The task is to determine the biaxial strain in the (001) plane that brings the volume per atom of NiSb2 (Pnnm) to 21.59 Å³ ± 0.05 Å³, by calculations with PBE in VASP. Runs can be performed at -2.4, -1.2, 0, +1.2 and +2.4 % and at no other settings.

A first calculation at -2.4 % yields 21.00 Å³. The value so far is too low. Since stretching a crystal usually gives it more volume, the next setting is -1.2 %. It gives 21.29 Å³.

The last two runs, joined by a straight line, meet the target near 0.0 %. Of the available settings, 0 % is closest. It gives 21.59 Å³. The search ends here, after three runs. The result is within the tolerance.